Lattice parameter c of MgGe2PbN4 (Cm) as a function of pressure

Target: a lattice parameter c of 5.16 Å for MgGe2PbN4 (Cm), within 0.01 Å. Setting: pressure. Method: PBE in Quantum ESPRESSO 7.5. Runs can be done only at 0, 2.5, 5, 7.5 and 10 GPa, and at no other settings.

The first run, at 0 GPa, gives 5.26 Å.
5 GPa comes next, because the value is too high and pressure usually shortens the lattice parameters. This run gives 5.19 Å.
A linear estimate from the last two runs points to about 7.1 GPa. The closest setting we can use is 7.5 GPa, and it gives 5.16 Å.
This result is within tolerance, and the search is done.